**Finding the biaxial strain in its plane that gives HfSn3S8 (single layer) a target electron affinity**

At which biaxial strain in its plane does the electron affinity of HfSn3S8 (single layer) come to 5.831 eV, within 0.010 eV? Calculations with PBEsol in VASP 6.6.1 answer the question. Runs exist only at the following settings: -1, 0, +1 and +2 %.

We start at 0 % and obtain 5.857 eV. The value lies above the target. A single run cannot tell the direction, so we try +1 % next and obtain 5.916 eV. The value moves away from the target. We switch direction and run at -1 %, which yields 5.790 eV. The search ends without a match. The target of 5.831 eV lies between the results for the neighbouring settings -1 % and 0 %, yet both miss the tolerance. Of the two, 0 % comes closest with 5.857 eV. Linear interpolation puts the target at roughly -0.4 %.

The table below gives each run in the sequence in which it took place.

```
strain (%)  electron affinity (eV)
0                            5.857
1                            5.916
-1                           5.790
```